**A target density among crystals of three elements**

The aim is to find which of 12 crystals of three elements has a density of 10.855 g/cm³ to within 0.400 g/cm³. Candidates are taken one at a time and calculated with PBEsol in GPAW 26.7.0. Below are the candidates together with their known mean atomic mass.

| candidate | structure | mean atomic mass (u) |
|---|---|---|
| ZrHfAu4 | C2/m | 176.3 |
| AlCuAu2 | I-4m2 | 121.1 |
| HfVSi2 | Pmmm | 71.4 |
| In2TeS2 | I4/mmm | 84.3 |
| Ga2InCu | P4/mmm | 79.5 |
| SnPb3Te4 | Cmmm | 156.3 |
| ZnCd3S4 | Cmmm | 66.4 |
| BaTeO3 | P2_1/m | 62.6 |
| AlWMo2 | P2/m | 100.7 |
| Li2SnCl6 | Fm-3m | 38.4 |
| GeSeS | Pc | 61.2 |
| LiInSe2 | R-3m | 69.9 |

Earlier results suggest a useful rule for crystals of three elements: those with a higher mean atomic mass mostly have a higher density. The search followed this rule. Our first candidate, BaTeO3, gives a density of 5.691 g/cm³. Too low, so we move to a higher mean atomic mass. The candidate AlCuAu2 has 121.1 u and gives 13.328 g/cm³. A linear estimate from the last two results gives a mean atomic mass of about 102.2 u. The closest remaining candidate is AlWMo2, at 100.7 u. It gives 10.968 g/cm³. This is within the tolerance of the target value, so this crystal is the one we wanted and no further candidates need to be checked.